Which of 11 crystals that contain germanium has a maximum zone-centre phonon frequency without LO shift of 672 cm⁻¹, within 20 cm⁻¹? The maximum zone-centre phonon frequency without LO shift is calculated for one candidate at a time, with AM05 in SIESTA. Earlier calculations give the volume per atom of each candidate. The table lists them.

```
candidate    structure  volume per atom (Å³)
TaGe       zinc blende                 24.08
ZrGeO4            Cmmm                 11.32
Si2Ge3Sn         I-4m2                 23.91
SiGe             P-3m1                 21.60
KGeI2Br         P4/mmm                 37.91
GeO2            rutile                  9.70
GeSnO4            Cmmm                 11.12
TiGe       zinc blende                 24.10
Si6GeSn            R3m                 22.24
GeO2              Pbcn                  9.46
Cu2HgGeS4        I-42m                 19.95
```

For crystals that contain germanium, earlier results help. When the volume per atom is larger, the maximum zone-centre phonon frequency without LO shift is mostly lower. The choice follows this trend. For GeO2 (rutile), the first candidate, the calculation gives 801 cm⁻¹. Too high. We move to a larger volume per atom and pick ZrGeO4 (11.32 Å³). The result is 767 cm⁻¹. That is too high. So a crystal with a larger volume per atom comes next: Cu2HgGeS4, whose volume per atom is 19.95 Å³. It gives 368 cm⁻¹. After three runs, no match has turned up. The guiding rule, together with these results, places the wanted volume per atom between 11.32 Å³ and 19.95 Å³. No candidate left to try lies inside that window. Of all the crystals computed, ZrGeO4 came nearest, with 767 cm⁻¹.